Using VASP 6.6.1 with LDA, we screen 10 crystals that contain oxygen one by one for an electronic permittivity of 4.833 within 0.100. Structures were relaxed beforehand with r2SCAN. From earlier calculations, the candidates have the following band gaps:

| candidate | band gap (eV) |
|---|---|
| BaTiO3 (R3m) | 2.4 |
| ZnSnO3 (R-3) | 1.5 |
| HfSnO4 (Pnc2) | 3.0 |
| CaMgSn2O6 (R3) | 2.7 |
| CaGaAsO (P6_3mc) | 1.5 |
| ScIn3O6 (R3) | 2.1 |
| SrTi2PbO6 (Pmm2) | 2.0 |
| Hf3SiO8 (Immm) | 2.6 |
| HfSiO4 (I4_1/amd) | 5.3 |
| K2TaSbO6 (Fm-3m) | 2.7 |

Earlier results for crystals that contain oxygen show that a larger band gap mostly goes with a lower electronic permittivity, which guides the choice. The first candidate, CaMgSn2O6, gives 3.889. The value is too low. ScIn3O6, with a smaller band gap (2.1 eV), gives 4.822. This crystal meets the target of 4.833, ending the search after two runs.